This search looks for the pressure at which the mean nearest-neighbour distance of Ta (bcc) comes to 2.8674 Å, within 0.0020 Å, using spline MEAM in LAMMPS. We can run calculations only at 0, 2, 4, 6 and 8 GPa.

We start at 0 GPa and obtain 2.8782 Å.

The value so far is too high. Since pressure usually brings the atoms closer together, the search moves to 2 GPa, which gives 2.8684 Å. The run at 2 GPa gives 2.8684 Å, which meets the target of 2.8674 Å. The search takes two runs.